Worked exercise: using PBEsol in the unnamed plane-wave code, determine the biaxial strain in the (001) plane for which the minimum direct gap of Ga3AlAs4 (Cm) equals 0.699 eV to within 0.004 eV. The calculations can be carried out only at the following settings: -1, -0.5, 0, +0.5 and +1 %.

A first calculation at 0 % yields 0.684 eV. This is too low, and a single run cannot tell us which way to go, so a second run is made at +1 %. It gives 0.537 eV. This was a step in the wrong direction. A run at −1 %, on the other side, returns 0.711 eV. With the target bracketed by −1 % and 0 %, the next trial is at −0.5 %, which returns 0.701 eV. This meets the target of 0.699 eV within the tolerance, and the search ends after four runs. Interpolated between the runs, the setting for exactly 0.699 eV comes out at about −0.441 %.